# Looking through crystals that contain molybdenum for the right density

My goal was to find, among 12 crystals that contain molybdenum, one whose density comes to 5.72 g/cm³ within 0.10 g/cm³. I ran r2SCAN+rVV10 calculations in the unnamed plane-wave code for one candidate at a time.

For guidance I used the known mean atomic mass of each candidate, given in this table.

```json
[
  {"candidate": "MgMoPb2O6 (I4/m)", "mean atomic mass (u)": 63.06},
  {"candidate": "TaVMoO8 (P1)", "mean atomic mass (u)": 41.44},
  {"candidate": "TiCo2Mo2Si3 (Cmcm)", "mean atomic mass (u)": 55.24},
  {"candidate": "Mo2Se3S (P3m1)", "mean atomic mass (u)": 76.81},
  {"candidate": "Co3Mo3Si2Sn2 (Pm)", "mean atomic mass (u)": 75.82},
  {"candidate": "TaMoSe4 (Cm)", "mean atomic mass (u)": 98.80},
  {"candidate": "MoSnTe4 (P3m1)", "mean atomic mass (u)": 120.84},
  {"candidate": "Ti2AlMo (Heusler)", "mean atomic mass (u)": 54.67},
  {"candidate": "CrMoS4 (P-6m2)", "mean atomic mass (u)": 46.03},
  {"candidate": "WMoSe4 (Pmma)", "mean atomic mass (u)": 99.28},
  {"candidate": "NbMoS4 (C2/m)", "mean atomic mass (u)": 52.85},
  {"candidate": "ReMo3Te8 (Pmm2)", "mean atomic mass (u)": 124.57}
]
```

Earlier results for crystals that contain molybdenum show that those with a higher mean atomic mass mostly have a higher density, so I used that to guide my choice. I started with TaMoSe4, whose density came out at 7.72 g/cm³. Too high. Next I took TiCo2Mo2Si3, whose mean atomic mass is lower (55.24 u), and got 7.11 g/cm³. That was too high. I tried TaVMoO8 next, with a mean atomic mass of 41.44 u, which is lower, and found 5.24 g/cm³. Following a straight line through the last two results, the target lies at a mean atomic mass of about 44.98 u. The nearest crystal left is CrMoS4 (46.03 u), and its result was 4.45 g/cm³. The result for CrMoS4 moved away from the target, against the rule of thumb, so the mean atomic mass clearly isn't all that counts. I carried on with the search. As the last result was too low, the search moved to a higher mean atomic mass and took Ti2AlMo (54.67 u), giving 5.75 g/cm³. That makes this the crystal I was after, matching 5.72 g/cm³ closely enough.